Searching among crystals of three elements for a target maximum zone-centre phonon frequency without LO shift

The task is to find, among 15 crystals of three elements, one whose maximum zone-centre phonon frequency without LO shift is 396.7 cm⁻¹ to within 20.0 cm⁻¹. Each candidate is calculated in turn with PET-MAD-S 1.6 in UPET. The table below lists the bulk modulus of each candidate, taken from earlier calculations.

| candidate | structure | bulk modulus (GPa) |
|---|---|---|
| Rb4PBr | P-6m2 | 12.5 |
| HgGeBi2 | P3m1 | 38.9 |
| YGaN2 | P-4m2 | 139.9 |
| Ti8Si5Ge3 | P2/m | 123.8 |
| LiGaS2 | P3m1 | 42.5 |
| Nb4P3C | P3m1 | 190.1 |
| RuWP2 | Pmn2_1 | 181.6 |
| Ta2VC3 | Immm | 250.1 |
| VSiGe | I4mm | 156.1 |
| Ge2PbSe3 | P-3m1 | 55.4 |
| Si3Ge3N8 | Cc | 204.2 |
| Cu2AgSn | Heusler | 104.1 |
| ScGaAs2 | R-3m | 88.6 |
| Ge4Pb7C3 | R3m | 54.1 |
| Ge4Sn3Te7 | C2/m | 39.6 |

For crystals of three elements, earlier results give a useful rule: the bulk modulus and the maximum zone-centre phonon frequency without LO shift mostly rise together, so a higher bulk modulus points to a higher maximum zone-centre phonon frequency without LO shift. We let this guide the search. For Nb4P3C, our first candidate, the calculation gives 582.1 cm⁻¹. That is too high, so we turn to a crystal with a lower bulk modulus: YGaN2, with 139.9 GPa. It gives 614.0 cm⁻¹. Here the rule of thumb fails: YGaN2 takes us further from the target. The bulk modulus alone does not decide the result, but we continue. To bring the result down, we pick a crystal with a lower bulk modulus, namely ScGaAs2 at 88.6 GPa. The calculation gives 222.4 cm⁻¹. A straight line through the last two results puts the target at a bulk modulus of about 111.4 GPa. Of the candidates left, Cu2AgSn comes nearest, with 104.1 GPa, and it gives 154.3 cm⁻¹. This is a reminder that bulk modulus is only a guide. The result for Cu2AgSn went the wrong way, and the search goes on. We fell short, so next comes Ti8Si5Ge3, whose bulk modulus of 123.8 GPa is higher. Its result is 392.7 cm⁻¹. This crystal is the one we were looking for, since its result lies within the tolerance of the target.